This section determines the pressure for which GaCuSe2 (I-42d) attains a volume per atom of 21.01 Å³, to within 0.05 Å³, using r2SCAN calculations in the unnamed code. It should be kept in mind that the runs are restricted to the settings 0, 1, 2, 3 and 4 GPa.

The search begins at 0 GPa, where the result is 21.81 Å³. Pressure lowers the volume per atom, as is known from physics. With the current value too high, this fixes the side on which the next setting lies, and 1 GPa was therefore run. Its result was 21.51 Å³. By a linear estimate from the two most recent runs, the target lies at about 2.7 GPa. The calculation at the nearest available setting, 3 GPa, gives 20.98 Å³. The value now agrees with the target of 21.01 Å³ within the tolerance, and the search is complete after three runs.